Adjusting biaxial strain in the (001) plane to reach a target mean nearest-neighbour distance in RbAu (CsCl type)

Target for this series: a mean nearest-neighbour distance of 3.6714 Å for RbAu (CsCl type), within 0.0020 Å, by adjusting the biaxial strain in the (001) plane. Calculations are done with PBE in the unnamed code. It should be recorded that runs were possible at 0, +0.75, +1.5 and +2.25 % and at no other settings.

A first calculation was made at 0 %. It gave 3.6321 Å. The present result is too low, and because stretching a crystal usually moves its atoms apart, the appropriate side of the range is clear. The next run, at +0.75 %, returned 3.6446 Å.

The last two results, joined by a straight line, indicate roughly +2.36 %. At +2.25 %, the closest setting, the result was 3.6701 Å. This result falls within the accepted tolerance around the target of 3.6714 Å. No further setting was tested.

A complete record of the runs, arranged in the order in which they were performed, is given below.

```json
[
  {"strain (%)": 0, "mean nearest-neighbour distance (Å)": 3.6321},
  {"strain (%)": 0.75, "mean nearest-neighbour distance (Å)": 3.6446},
  {"strain (%)": 2.25, "mean nearest-neighbour distance (Å)": 3.6701}
]
```